Calculations with r2SCAN in VASP are used, one candidate at a time, to find which of 14 crystals of space group P-42m reaches a band gap of 0.873 eV, allowing 0.200 eV. Before these calculations, each structure was relaxed with PBE. The following table lists the candidates with the mean atomic mass of each, taken as known.

```
candidate     mean atomic mass (u)
ZrTiGe2O8                    34.36
SiGePb2C4                    70.39
Zr2HfTiO8                    44.73
Zr2HfTiSe8                   86.71
Ga4Sb2AsP                    78.54
NaLi2HfCuSe4                 66.09
Zn3Cd3P4                     65.73
MgZn5Sb4                     83.82
Cd3Hg3P4                    106.29
Zr2HfTiS8                    55.44
Al5Ga2InN8                   31.33
Cd3Cu3P4                     65.18
ZrHf2TiO8                    52.01
Y4P2SeS2                     62.30
```

For crystals of space group P-42m, earlier calculations indicate that where the mean atomic mass is higher, the band gap is mostly smaller. This trend steers the search.

1. The crystal Zn3Cd3P4 comes first, and its band gap turns out to be 0.000 eV.
2. The value is too low, which points to a lower mean atomic mass. The next choice, Zr2HfTiS8 at 55.44 u, yields 0.867 eV.

With this the result falls inside the tolerance, which identifies the crystal that was looked for.